### Finding the biaxial strain in the (010) plane that gives FeNiB (Fmmm) a target volume per atom

Problem: find the biaxial strain in the (010) plane for which the volume per atom of FeNiB (Fmmm) is 8.913 Å³, within 0.020 Å³. Method: calculations with PBE, carried out in VASP. We are restricted to runs at -3, -2, -1 and 0 %.

Starting at -1 %, we obtain 8.795 Å³. The value so far is too low. Since stretching a crystal usually gives it more volume, the next setting to try is 0 %, which gives 8.910 Å³. That result is close enough to 8.913 Å³, and the search stops after two runs.